I am searching 13 crystals that contain carbon for a density of 10.021 g/cm³, within 0.300 g/cm³, calculating one candidate at a time with revPBE in VASP 6.6.1. I list the known mean atomic mass of every candidate here:

| candidate | mean atomic mass (u) |
|---|---|
| Zr2SnC (P6_3/mmc) | 78.3 |
| VAlC2 (R3m) | 25.5 |
| V2SiC (R-3m) | 35.5 |
| VGeSnC (Pmm2) | 63.6 |
| Si5C3 (P-43m) | 22.1 |
| HfAlWC (P-6m2) | 100.3 |
| ZrC (rock salt) | 51.6 |
| HfMoC (P3m1) | 95.5 |
| Zr2InC (P6_3/mmc) | 77.3 |
| Ta2SiC (R-3m) | 100.5 |
| Zr2TlC (P6_3/mmc) | 99.7 |
| VFeC (P3m1) | 39.6 |
| Ta2Nb2TeC2S (Pmm2) | 91.4 |

I go by a trend among crystals that contain carbon: a higher mean atomic mass usually comes with a higher density.

First run: VAlC2, with a density of 3.494 g/cm³.

Too low. I moved to Ta2Nb2TeC2S, whose mean atomic mass is higher (91.4 u), and got 10.022 g/cm³.

Good enough: this crystal meets the target, and it took two runs.